# The ionisation energy across sheets that contain hafnium: a search for a set value

Which of 10 sheets that contain hafnium has an ionisation energy of 6.45 eV, within 0.03 eV, is determined by calculating the ionisation energy of one candidate at a time with PBE0@PBE in GPAW 26.7.0. The crystal structures had been relaxed beforehand with r2SCAN+D3(BJ). The candidates and their band gap, known from earlier calculations, are as follows.

| candidate | form | band gap (eV) |
|---|---|---|
| HfS3 | 3 layers | 2.7 |
| ZrHf3Se8 | single layer | 2.0 |
| HfSeS | turned 180°, Se over Hf | 2.3 |
| Hf3Se5S | single layer | 2.2 |
| Zr2Hf3SeS9 | single layer | 2.7 |
| ZrHf4Se10 | single layer | 2.1 |
| Hf2SeS3 | 3 layers | 2.4 |
| HfSe2 | single layer | 2.1 |
| Hf2Se3S | 2 layers | 2.1 |
| HfS2 | single layer | 2.9 |

Earlier results show that for sheets that contain hafnium the ionisation energy is mostly higher when the band gap is larger. The choice of candidates follows this trend.

For the first candidate, ZrHf4Se10, the ionisation energy comes out as 6.37 eV. As the result lies below the target, Hf3Se5S is chosen next for its larger band gap of 2.2 eV. It yields 6.47 eV. With this result the target of 6.45 eV is met within the tolerance, and the search among the crystals ends here.